# Setting biaxial strain in the (001) plane for a target density in NbW2MoSi6Ge2 (Pm)

This entry seeks the biaxial strain in the (001) plane at which NbW2MoSi6Ge2 (Pm) has a density of 8.62 g/cm³. A deviation of 0.03 g/cm³ is accepted. The runs use PBEsol in VASP 6.6.1. Only the settings -2, -1, 0, +1 and +2 % are available for runs.

Starting at −2 % gives a value of 8.88 g/cm³.

The result up to now is too high. The relevant fact is that stretching a crystal usually lowers its density. This points toward 0 %. At 0 % the value is 8.61 g/cm³. The tolerance is met. The search is complete after two runs.